A search among films with (11-20) faces for a target surface energy

Among 11 films with (11-20) faces, one with a surface energy of 4.013 J/m² within 0.100 J/m² is sought. Candidates are calculated one after the other with LDA using CP2K 2026.2.

Earlier calculations provide the mean nearest-neighbour distance for every candidate. These values are collected below.

```
candidate       crystal structure    film  mean nearest-neighbour distance (Å)
SiGe2Pb(11-20)               P3m1   4.2 Å                                 2.40
Ti2CO(11-20)                 R-3m   7.5 Å                                 2.02
NiTe(11-20)             NiAs type   4.0 Å                                 2.49
Pb2SeS(11-20)                 R3m   4.2 Å                                 2.69
HgGeSb2(11-20)                R3m   4.5 Å                                 2.59
ZnCdTe2(11-20)               P3m1   8.8 Å                                 2.62
VN(11-20)                 WC type   8.1 Å                                 1.96
AgBr(11-20)              wurtzite  17.4 Å                                 2.60
GeSnTeS(11-20)                R3m   8.3 Å                                 2.56
NaBiS2(11-20)                R-3m   6.1 Å                                 2.74
AlBBiAs(11-20)                R3m   3.9 Å                                 2.16
```

As earlier results for films with (11-20) faces show, those with a larger mean nearest-neighbour distance mostly have a lower surface energy, and this relationship informs the order in which candidates are examined. Starting with Ti2CO(11-20), the calculated surface energy is 3.205 J/m². This value is too low, so a crystal with a smaller mean nearest-neighbour distance is considered next: VN(11-20), whose mean nearest-neighbour distance is 1.96 Å. It gives 4.016 J/m². The deviation from the target lies within the tolerance. This crystal is accordingly the one sought, found after two runs.